# Searching crystals of space group P1 for a given Young's modulus

Find which of 12 crystals of space group P1 has a Young's modulus within 6.00 GPa of 117.11 GPa. Each candidate is calculated in turn, using SevenNet-l3i5+D3(BJ) in SevenNet.

Earlier calculations give the volume per atom of each candidate, listed below.

```
candidate,volume per atom (Å³)
Mg6Zn4CdHgO12,12.8
YTaBr3Cl5,30.4
ZrNb2Si3O12,16.2
GeSnSe2S2,26.3
Al5Ga2InSb4As4,26.9
HfSi2PbN4O2,14.2
Si2Sb2Te3S3,26.9
Bi4Sb4Te10SeS,31.5
BaSr3Sn4O8,17.9
Ta6NbSbN8O8,13.7
ZrSi4GeN8,10.7
ZrHf2Si3O12,16.7
```

In earlier results for crystals of space group P1, the volume per atom and Young's modulus mostly move in opposite directions, a larger volume per atom going with a lower Young's modulus. This shapes the choice.

Candidate 1 is Al5Ga2InSb4As4, with a Young's modulus of 40.64 GPa. Below target, so the next candidate has a smaller volume per atom. This is BaSr3Sn4O8, at 17.9 Å³, giving 61.05 GPa. Since the value falls short of the target, we choose a smaller volume per atom: ZrSi4GeN8 (10.7 Å³), which gives 212.07 GPa. Too high, so ZrNb2Si3O12 is tried next, with its larger volume per atom of 16.2 Å³. Result: 37.10 GPa. A straight line through the last two results puts the target at a volume per atom of about 13.7 Å³. Of those left, Ta6NbSbN8O8 is nearest (13.7 Å³) and gives 169.04 GPa. Linearly, the target corresponds to a volume per atom of about 14.7 Å³. Among the remaining crystals, HfSi2PbN4O2, with 14.2 Å³, is nearest. It gives 121.16 GPa. This is the crystal we were looking for, so the search ends here.